The volume per atom of Sr3Ti2O7 (I4/mmm) depends on the strain along [110] under uniaxial stress. Target: 12.96 Å³, tolerance 0.01 Å³. Each run is a rigid-ion Morse calculation in LAMMPS 22 Jul 2025. We can run at -2.4, -1.6, -0.8 and 0 % and at no other setting.

The first run is at 0 %. It gives 13.13 Å³. The value so far is too high. Since stretching a crystal usually gives it more volume, the next setting is −1.6 %. It gives 13.01 Å³. A straight line through the last two runs reaches the target at about −2.27 %. The nearest available setting is −2.4 %. It gives 12.96 Å³. This falls within the tolerance, and the search is done.